One of 11 crystals that contain lead is to be identified whose formation energy comes to −2.6284 eV/atom, within 0.1000 eV/atom. The candidates are calculated in turn with r2SCAN in VASP.

The following table lists the candidates together with their volume per atom, taken from earlier calculations.

```
candidate           volume per atom (Å³)
Pb2OF2 (Cmmm)                      17.80
BaHfSnPbO6 (P4mm)                  14.05
InRu2Pb3 (Fmmm)                    23.42
CdPbSeS (Pmm2)                     32.11
ZnHg2PbTe4 (R3m)                   36.32
HfAl2PbO6 (I-42m)                  10.29
Pb10SeS9 (C2/m)                    26.93
Sr2FePbO6 (I4/m)                   13.14
ScPb2BiO6 (Amm2)                   14.68
HgPb2Te2Se (I4mm)                  31.48
Sn2Pb2Te3Se (Pmmm)                 32.33
```

The selection relies on a trend found earlier for crystals that contain lead: a larger volume per atom mostly accompanies a higher formation energy.

1. The first calculation, for CdPbSeS, yields a formation energy of −0.5633 eV/atom.
2. The value lies above the target. Choosing a smaller volume per atom, the next candidate is BaHfSnPbO6 at 14.05 Å³, giving −2.6752 eV/atom.

With this result the search among the crystals is complete, after two runs.